We calculate the change in volume per atom of 9 point defects in crystals that contain sulfur one by one with PBE+D3(BJ) in GPAW 26.7.0 until one lands within 0.080 % of 1.234 %.

The table below lists the distance to the site's neighbours of each candidate from earlier calculations.

```
candidate  crystal structure                      defect  mean distance to neighbours (Å)
Ta3NbS8                 Pmm2  Cl-doped, cell of 24 atoms                             2.56
WMo3S8                    Cm                    4.17% Cl                             2.48
W2Se3S                Pmn2_1                    16.7% Sb                             2.82
Hf2Se3S                 P3m1  As-doped, cell of 24 atoms                             2.65
TiS2               CdI2 type  Ta-doped, cell of 27 atoms                             2.44
Mo2SeS3                  R3m  Fe-doped, cell of 24 atoms                             2.34
HfSeS                     Cm                     16.7% N                             2.06
Ga2CS                    R3m  As-doped, cell of 28 atoms                             2.41
Ga3InSe3S               P3m1                    8.33% Cl                             2.61
```

For point defects in crystals that contain sulfur, earlier results link a larger distance to the site's neighbours to a larger change in volume per atom in most cases, and the search follows this trend.

1. The search begins with HfSeS with 16.7% N. Its change in volume per atom comes out at -2.920 %.
2. The value undershoots, so we select W2Se3S with 16.7% Sb, whose distance to the site's neighbours of 2.82 Å is larger. This gives 2.353 %.
3. From the last two results, a linear estimate gives a distance to the site's neighbours of about 2.66 Å. The closest candidate left is As-doped Hf2Se3S (2.65 Å), which gives -0.830 %.

After three runs, the search stops with no hit. The rule that guides it points to a distance to the site's neighbours from 2.65 Å to 2.82 Å, and the remaining candidates all lie outside that window. W2Se3S with 16.7% Sb comes closest, with 2.353 %.